Using GPAW 26.7.0 with r2SCAN, we search for the strain along [001] under uniaxial stress that brings the minimum direct gap of Al6AsP5 (Cm) to 2.095 eV within 0.004 eV. Runs can be carried out only at -2, -1, 0, +1 and +2 %, with no intermediate settings.

Starting from 0 %, the calculation gives 2.084 eV. This is too low, and one run does not show which direction raises it. A second run at -1 % gives 2.060 eV. The last step went the wrong way, so +2 %, on the other side, is next. It gives 2.125 eV. The last two results, joined by a straight line, meet the target at roughly +0.6 %. At +1 %, the nearest setting, the calculation yields 2.105 eV. The target of 2.095 eV is bracketed by the neighbouring settings 0 % and +1 %, and no setting lies in between. Of the two, +1 % comes closer with 2.105 eV, still outside the tolerance. Linear interpolation suggests about +0.5 %.